At which biaxial strain in the (111) plane does IrO2 (Pa-3) have a volume per atom of 9.533 Å³? Tolerance 0.020 Å³. Runs use PBEsol in VASP. We can compute at -1, 0, +1 and +2 % and at no other settings.

First run at 0 %: 9.664 Å³.

The result is too high. From physics, stretching a crystal usually gives it more volume. So the search goes to -1 %. It gives 9.545 Å³.

That is within the tolerance. We stop here.